# Finding the biaxial strain in the (001) plane that gives Ba2ScNbO6 (Fm-3m) the wanted volume per atom

At which biaxial strain in the (001) plane does the volume per atom of Ba2ScNbO6 (Fm-3m) reach 13.59 Å³, within 0.03 Å³? We answer this with calculations using PBEsol in VASP 6.6.1. For this question, the runs are limited to -1.6, -0.8, 0, +0.8 and +1.6 %. Other settings cannot be computed here.

We start at -1.6 % and get 13.44 Å³. Our result is too low, so we need to move the setting. We know that stretching a crystal usually gives it more volume. That points us to -0.8 %, which gives 13.59 Å³. This falls within the tolerance, so the search is finished.